Using SevenNet with SevenNet-l3i5+D3(BJ), we calculate the density of 9 crystals of space group P3m1 that contain iodine one at a time, until one reaches 5.502 g/cm³ within 0.080 g/cm³. The table below lists the mean atomic mass of each candidate, which is already known.

| candidate | mean atomic mass (u) |
|---|---|
| CdI2 | 122.07 |
| HgPb2I6 | 152.93 |
| Sr2I3Br | 105.97 |
| Pb2I3Br | 145.83 |
| CdPb2I6 | 143.13 |
| CuAgI2 | 106.30 |
| Ca2I3Br | 90.13 |
| Sn2I3Br | 116.34 |
| ZnPb2I6 | 137.91 |

Among crystals of space group P3m1 that contain iodine, a higher mean atomic mass has mostly gone together with a higher density in earlier results. This helps us decide which candidate to try next. The calculation for Ca2I3Br comes first and gives 4.007 g/cm³. That lies below the target, so we look for a higher mean atomic mass. The choice is ZnPb2I6, whose mean atomic mass is 137.91 u, and the result is 6.113 g/cm³. From a linear estimate based on the last two runs, the target should lie at a mean atomic mass near 124.05 u. The closest candidate left is CdI2, with 122.07 u. Its result is 5.710 g/cm³. A linear estimate gives a mean atomic mass of about 113.89 u. Among the remaining candidates, Sn2I3Br comes closest at 116.34 u. It gives 5.000 g/cm³. So the search ends without a match. Taking the results so far together with the rule that guided the search, the crystal we want should have a mean atomic mass between 116.34 u and 122.07 u, yet none of the candidates we have not tried falls in that range. The closest we came was CdI2, at 5.710 g/cm³.